The question here is which of 11 crystals that contain arsenic has an effective hole mass of 0.198 mₑ, within 0.007 mₑ. The effective hole mass is calculated one candidate at a time with PBE+D3(BJ) in VASP. The geometries were taken from an earlier relaxation with PBE.

Previous calculations have established the band gap of each candidate. These values are collected here.

| candidate | band gap (eV) |
|---|---|
| MgGeAsP (I2_12_12_1) | 1.05 |
| Al3SbAs2 (Pm) | 0.89 |
| Mg2Ge2As3P (C2) | 0.78 |
| Mg2Ge2AsP3 (C2) | 1.31 |
| Al2Ga2InAs5 (Cm) | 0.48 |
| Al4AsP3 (R3m) | 1.34 |
| Al3InB2As4P2 (C2) | 0.74 |
| Al3In2As5 (C2) | 0.81 |
| Al3Ga2As3P2 (Imm2) | 1.36 |
| AlInBAs2P (C222_1) | 0.50 |
| Al5Sb2As2P (Cm) | 0.99 |

Earlier results for crystals that contain arsenic show that those with a larger band gap mostly have a larger effective hole mass. This guides the choice of the next candidate.

For Mg2Ge2AsP3, the first crystal calculated, the result is 0.236 mₑ. That is above the target, so we choose MgGeAsP, whose band gap of 1.05 eV is smaller. It gives 0.199 mₑ. The search is complete after two runs, with this crystal as the result.